For Zn3Al2Si3N8 (Pm), the aim is to find the share of Zn replaced by Mg at which the lattice parameter a comes to 5.5036 Å within 0.0080 Å. Calculations with PBEsol, carried out in VASP, settle the matter. Only the settings 0, 33.3, 66.7 and 100 % are open to calculation, which means that the value in question has to be located within this fixed set.

Starting at 33.3 %, one obtains 5.4795 Å. This is too low, and since a single run does not show which way to go, a second run is made at 0 %. It gives 5.4384 Å. On a linear estimate based on the last two runs the target lies at roughly 53 %. Of the settings available, 66.7 % comes closest, and there the result is 5.5196 Å. The search ends without a setting that meets the tolerance. The neighbouring settings 33.3 % and 66.7 % give results on either side of 5.5036 Å, but neither lies close enough to it. The nearer of the two is 66.7 %, with 5.5196 Å, and a straight line between the two results reaches 5.5036 Å at about 53 %.